This search looked for a crystal among 11 crystals of space group Ama2 whose minimum direct gap came to 1.228 eV within 0.200 eV, calculating each candidate in turn with PBEsol in VASP 6.6.1.

Before the search, the volume per atom of each candidate was known from earlier calculations. The values were these.

```
candidate   volume per atom (Å³)
In2PbO4                    18.23
SiGe                       21.30
Ga2PbO4                    15.05
SiO2                       15.51
Ga2SnO4                    14.79
Al2PbO4                    14.19
Sn2PClO4                   17.27
CdCu2SiTe4                 27.41
CaCO3                      12.23
Sr2SnS4                    26.24
MgAg2SnS4                  23.25
```

The choice of candidates followed earlier results for crystals of space group Ama2, in which a larger volume per atom mostly came with a smaller minimum direct gap.

First, In2PbO4 was calculated, giving 2.431 eV.

The value lay above the target. MgAg2SnS4, with a larger volume per atom of 23.25 Å³, was calculated next and gave 0.254 eV.

A linear estimate from the last two results placed the target near a volume per atom of 21.00 Å³. The closest remaining candidate was SiGe, at 21.30 Å³, which gave 0.364 eV.

After three runs, the search was closed with no crystal found. The guiding rule and the earlier results placed the volume per atom of the wanted crystal between 18.23 Å³ and 21.30 Å³. No candidate left to try lay in this interval. The nearest value obtained was 0.364 eV, for SiGe.